We want to find the pressure at which Sc2CdSnO6 (P-6m2) has a density of 5.307 g/cm³, with a tolerance of 0.020 g/cm³. To do this, we run MACE-MPA-0 calculations in MACE at several settings. The calculations can only be run at the following settings: 0, 3, 6 and 9 GPa.

We begin at 0 GPa and obtain 5.075 g/cm³. The result so far is too low. Since pressure raises the density, the next setting should lie on the side that corrects this, so we ran 6 GPa, which gave 5.318 g/cm³. That is close enough to the target of 5.307 g/cm³, and no further runs were needed. In total the search took two runs. For exactly 5.307 g/cm³, interpolation between the runs points to roughly 5.73 GPa.